The aim is to find the biaxial strain in the (001) plane at which Ge2CO6 (C2) has an in-plane stress of 1.72 GPa (tolerance 0.20 GPa). Calculations were run with SevenNet-l3i5+D3(BJ) in SevenNet 0.13.0. The available settings are limited to -1.6, -0.8, +0.8 and +1.6 %.

A first calculation at -0.8 % returns -0.90 GPa. The current value is too low, and more stretching needs more tensile stress. The search therefore continued with +0.8 %, which produced 0.87 GPa. From a linear estimate the target should lie at roughly +1.57 %. The run is made at +1.6 %, the closest available setting, and returns 1.72 GPa. That lies close enough to 1.72 GPa, and the search stops after three runs.